Our aim is to find the share of Se replaced by Te at which SnPbSeS (R3m) has a lattice parameter c of 20.480 Å, within 0.020 Å. To this end we carry out a series of PBEsol calculations in GPAW. Here the choice is limited: a run can be performed at 0, 25, 50, 75 and 100 %, and at no other setting.

At 75 %, the first calculation gives a value of 20.951 Å. Since the result is too high and one point does not reveal the direction, we try 25 % next and obtain 20.623 Å. A straight line through the last two runs reaches the target at about 3 %. The nearest available setting is 0 %, which gives 20.481 Å. That falls within the tolerance, so no further runs are needed, and the search is complete after three runs.